## Search for the share of Hf replaced by Ti that gives ZrHf3O8 (P-42m) the wanted band gap

For ZrHf3O8 (P-42m), the share of Hf replaced by Ti was sought at which the calculated band gap equals 3.8 eV within 0.1 eV. All runs used r2SCAN in VASP. At 0, 33.3, 66.7 and 100 %, and at no other setting, runs could be performed.

The first run, at 66.7 %, gives 3.4 eV.

One value that is too low does not indicate how the setting should change, so 33.3 % is tried next and gives 3.8 eV.

This lies within the tolerance, so the search ends here.